The question for this part of the work was which of 14 crystals that contain magnesium reaches a band gap of 0.7 eV, within 0.1 eV. We answered it with PBE calculations in the unnamed plane-wave code, one candidate after another. As a starting point, the mean nearest-neighbour distance of each candidate, obtained in earlier calculations, is given in the table below.

```
candidate    structure  mean nearest-neighbour distance (Å)
Mg2Zn3CdO6          C2                                 2.01
Mg6AlSn          P-6m2                                 3.10
Mg6BiSbAs2        Ama2                                 2.73
LaMgGa           P-62m                                 3.03
MgZnCd2Te4        Amm2                                 2.76
La4MgZn3         Im-3m                                 3.30
Mg2Zn2TeSe3       P3m1                                 2.56
Sr3Mg3N4          P2/m                                 2.21
MgAg         CsCl type                                 2.89
MgSe            P6_3mc                                 2.60
MgZnSe2            R3m                                 2.51
Mg3ZnO4          Pm-3m                                 2.14
MgZn4SnO6         P3m1                                 2.02
MgGa2As2          R-3m                                 2.58
```

Among crystals that contain magnesium, a larger mean nearest-neighbour distance has generally gone together with a smaller band gap in earlier results, so the search was steered accordingly.

For MgZnSe2, the first candidate, the band gap turned out to be 1.5 eV.

Since the value lay above the target, the next candidate was MgAg, which has a larger mean nearest-neighbour distance of 2.89 Å, and its calculation returned 0.0 eV.

Following a straight line through the previous two results, we looked for a mean nearest-neighbour distance near 2.71 Å. The best match left was Mg6BiSbAs2, with 2.73 Å, and it gave 0.3 eV.

From a linear estimate based on the last two results we expected the target near a mean nearest-neighbour distance of 2.52 Å, so we took Mg2Zn2TeSe3, the closest remaining candidate at 2.56 Å, and obtained 0.7 eV.

With this result the sought crystal had been found, and no further candidates were examined.